Reaching a target volume per atom in Hf3SiO8 (Immm) by varying the strain along [010] under uniaxial stress

The task is to find the strain along [010] under uniaxial stress that brings the volume per atom of Hf3SiO8 (Immm) to 11.00 Å³, within 0.01 Å³. Each run is a PBEsol calculation in Quantum ESPRESSO. Only the settings -1.6, -0.8, 0, +0.8 and +1.6 % are open to us.

The starting point is 0 %. There the value is 11.14 Å³. At this point the value is too high. A known fact helps here: stretching a crystal usually gives it more volume. It points the search toward −0.8 %. The value for −0.8 % is 11.07 Å³. A linear estimate from the last two runs points to about −1.60 %. The closest setting we can use is −1.6 %. The result there is 11.01 Å³. The target was 11.00 Å³. This result lies within the tolerance, so we stop after three runs.